Among 13 crystals of space group P3m1, we look for one whose elastic constant C12 is 51 GPa, to within 5 GPa. Each candidate is calculated in turn with MACE-MPA-0, using MACE 0.3.16. We begin from the volume per atom of the candidates, available from earlier calculations and listed below.

```
candidate	volume per atom (Å³)
MgHgTe2	35.81
Ge5Pb2C	24.25
HfV2SiC2	12.05
Ni2Pt2RuSi4	14.89
Lu2YSc3O9	12.18
Ni2CuSn	13.38
ZrSi3Ge2C2	15.13
Si3Ge	21.20
Mg3HgSeS3	25.22
Zn3SiS	19.75
CoRuMo2	14.12
Ge3Sn2Pb3	33.24
Co3Ni4Sn4	14.59
```

In earlier results for crystals of space group P3m1, the crystals whose volume per atom is larger mostly have an elastic constant C12 that is lower. This trend guides the choice. First we calculate Lu2YSc3O9, which gives 147 GPa. The result lies above the target. We therefore turn to a crystal with a larger volume per atom, namely Ge5Pb2C (24.25 Å³), and obtain 36 GPa. A straight line through the last two points meets the target at a volume per atom of about 22.62 Å³. The nearest candidate left, Si3Ge with 21.20 Å³, gives 55 GPa. Its result lies within the tolerance of the target, so this is the crystal sought, found after three runs.